## Minimum direct gap of crystals of three elements: screening for a target value

One candidate at a time, PBEsol+D3 calculations in GPAW are used to find which of 9 crystals of three elements reaches a minimum direct gap of 1.78 eV, to within 0.20 eV. Prior to these calculations, all structures had been relaxed with PBEsol. The candidates are listed with their known mean atomic masses:

| candidate | structure | mean atomic mass (u) |
|---|---|---|
| ZnGeN2 | Pna2_1 | 41.5 |
| Na3BS3 | C2/c | 25.1 |
| Si5GeN8 | Pm | 23.2 |
| Zn2TeS | R3m | 72.6 |
| AlGaS3 | C2/m | 38.6 |
| MgCdSe2 | P-4m2 | 73.7 |
| Ba2ZnN2 | I4/mmm | 73.6 |
| MgAl2O4 | spinel | 20.3 |
| Ga2InP3 | P3m1 | 57.9 |

The selection was guided by earlier results for crystals of three elements, according to which those with a higher mean atomic mass mostly have a smaller minimum direct gap.

The search begins with Zn2TeS, which gives 0.27 eV. The value falls short of the target. A lower mean atomic mass is chosen, that of Ga2InP3 (57.9 u), giving 0.98 eV. From a straight line through the latest two points, a mean atomic mass of about 41.3 u is expected. ZnGeN2 (41.5 u) is calculated next: 1.87 eV. This result meets the target of 1.78 eV, so the crystal sought has been found, after three runs.